Tuning the volume per atom of AlAs (rock salt) by share of Al replaced by Ga

We want the share of Al replaced by Ga at which AlAs (rock salt) has a volume per atom of 18.85 Å³, to within 0.03 Å³. The runs below use PET-MAD-S 1.6 in UPET. Only the settings 0, 25, 50, 75 and 100 % can be used here, so any value in between has to be judged from these runs.

Run 1 is at 0 % and yields 18.32 Å³.
Starting from an extreme setting, the first result was too low. Settings on that side are exhausted by definition, so we move inward to 25 %. The result there is 18.45 Å³.
We moved toward the target but did not reach it, so we continue to 50 %. The result is 18.59 Å³.
The last two runs suggest, by a straight line, a setting of about 96 %. At 100 %, the closest available, the result is 18.87 Å³.
This falls inside the tolerance, so no further runs are needed. In total the search took four runs.